Using r2SCAN in VASP, we calculate the density of one candidate after another from 14 crystals that contain molybdenum until one comes within 0.3 g/cm³ of 8.7 g/cm³.

The table below gives the mean atomic mass of each candidate, which is known in advance.

| candidate | structure | mean atomic mass (u) |
|---|---|---|
| Ta2Mo5 | I4/mmm | 120.24 |
| NbMoN2 | Pmma | 54.22 |
| TiMo3N4 | P-6m2 | 48.97 |
| Hf2Nb2Mo2C5 | Cm | 72.25 |
| AlMo | P3m1 | 61.47 |
| CaMoO4 | I4_1/amd | 33.34 |
| Hf3Ti2MoN6 | Pm | 67.60 |
| Mo3C2 | P6_3/mmc | 62.37 |
| NiMo | CsCl type | 77.32 |
| Nb2Mo | I4/mmm | 93.92 |
| KLaMgMoO6 | F-43m | 39.43 |
| ZrHfMo4N6 | P312 | 61.46 |
| Ta2Nb2WMoC3N3 | Cm | 75.46 |
| WMoGe2 | P2_1 | 106.26 |

Earlier results for crystals that contain molybdenum show that those with a higher mean atomic mass mostly have a higher density. This guides the choice of the next candidate.

Starting with Hf3Ti2MoN6, we obtain a density of 10.5 g/cm³. As the result lies above the target, the next choice is NbMoN2, with a lower mean atomic mass of 54.22 u. It gives 8.7 g/cm³. Since this agrees with 8.7 g/cm³, the crystal sought has been found, after two runs.